We searched for the pressure at which the minimum direct gap of BaSc2TiO6 (R32) equals 2.325 eV to within 0.006 eV. All runs used PBE+U as implemented in VASP. The calculations used structures that had previously been relaxed with PBE. No setting other than 0, 2.5, 5 and 10 GPa is accessible to the calculations.

The starting point was 10 GPa, which gave 2.253 eV. The search began at an extreme setting. That run gave a value below the target. All remaining candidates therefore lie on one side. The next run, at 5 GPa, gives 2.293 eV. A linear estimate from the last two runs places the target near 1.0 GPa. We used the nearest available setting, 0 GPa, and obtained 2.336 eV. The target falls between the values at 0 GPa and 5 GPa. A run at the intermediate setting 2.5 GPa gave 2.305 eV. The search ends without a suitable setting. The neighbouring settings 0 GPa and 2.5 GPa bracket the target of 2.325 eV. Both results lie outside the tolerance. The nearer result is 2.336 eV, obtained at 0 GPa. Linear interpolation places the target at about 0.9 GPa.